**Searching crystals that contain gallium for a chosen formation energy**

To find a formation energy of −1.20 eV/atom, within 0.02 eV/atom, among 10 crystals that contain gallium, we evaluate the candidates one at a time with PET-OMat-S in UPET 0.3.1. Previous calculations fix the mean nearest-neighbour distance of every candidate. The table below gathers these results.

| candidate | structure | mean nearest-neighbour distance (Å) |
|---|---|---|
| Ga3SbAs2 | P3m1 | 2.5208 |
| GaAlP2 | Pmn2_1 | 2.3812 |
| Al3GaOs2 | C2 | 2.5977 |
| GaAlN2 | P4/mmm | 2.0874 |
| Li3Ga2 | R-3m | 2.6536 |
| AlGa2InSb4 | Amm2 | 2.7165 |
| ScAl2GaN4 | Cm | 1.9346 |
| GaIn3As4 | Amm2 | 2.5906 |
| Sc2Ga3InN6 | P31m | 2.0096 |
| YGa3N4 | P3m1 | 2.0038 |

Earlier results for crystals that contain gallium show that those with a larger mean nearest-neighbour distance mostly have a higher formation energy, and this guides the choice of the next candidate.

A calculation for Sc2Ga3InN6, the first candidate, yields −0.75 eV/atom.

Since the value is too high, the search moves to ScAl2GaN4, whose mean nearest-neighbour distance is smaller at 1.9346 Å. Its result is −1.21 eV/atom.

The search therefore ends with this crystal, after two runs.